Calculations at the PBE level with CP2K were used to find the biaxial strain in the (0001) plane for which the mean nearest-neighbour distance of InAlN2 (R-3m) equals 2.1765 Å to within 0.0020 Å. Only the settings -1, 0, +1 and +2 % could be sampled in the calculations.

The first calculation, performed at 0 %, yielded 2.1624 Å. The value obtained so far was too low. Since stretching a crystal usually moves its atoms apart, the search moved to +2 %, which gave 2.1887 Å. From a straight line through the two most recent points, the target is expected at about +1.1 %. The run at +1 %, the nearest available setting, yielded 2.1755 Å. With this value, the target is reproduced within the tolerance, and the search was terminated.